The question is which of 11 crystals that contain lithium has a volume per atom of 11.54 Å³, within 0.80 Å³. The volume per atom is calculated for one candidate at a time with PBE in the unnamed plane-wave code. Each candidate's mean atomic mass is known beforehand and shown below.

| candidate | structure | mean atomic mass (u) |
|---|---|---|
| LiTaBe2N3 | Fmm2 | 35.4 |
| LiH3 | P4/mmm | 2.5 |
| CsLi2 | P-6m2 | 48.9 |
| Li3H2 | R-3m | 4.6 |
| Li4BeP2 | P6/mmm | 14.1 |
| LiY3 | Fm-3m | 68.4 |
| LiH | rock salt | 4.0 |
| Li3Sc | P6_3/mmc | 16.4 |
| Li3Se2 | P-3m1 | 35.8 |
| Li2Sn | P6/mmm | 44.2 |
| Li2Si3 | P-3m1 | 19.6 |

In crystals that contain lithium, the mean atomic mass and volume per atom have tended to move together in earlier results: a higher mean atomic mass mostly means a larger volume per atom. That guides the search.

1. The first candidate, CsLi2, gives 45.48 Å³.
2. That is too high, so the next candidate should have a lower mean atomic mass: LiH3, with 2.5 u. It gives 11.58 Å³.

With 11.58 Å³, LiH3 is within tolerance, and the search stops after two runs.